The question is which strain along [110] under uniaxial stress gives Cu2HgI4 (I-42m) a uniaxial stress of -0.68 GPa, within 0.07 GPa. It was answered by calculations with PBE in VASP. Bear in mind that we can only look at -2.4, -1.2, +1.2 and +2.4 %, since those are the settings for which runs can be done here.

The search begins at +1.2 %, which gives 0.33 GPa. The value so far is too high. Since more stretching needs more tensile stress, the next setting to try is -2.4 %, which gives -0.71 GPa. The search is finished: the result lies within the tolerance, reached in two runs. An interpolation between the runs puts the point where the value equals -0.68 GPa at about -2.30 %.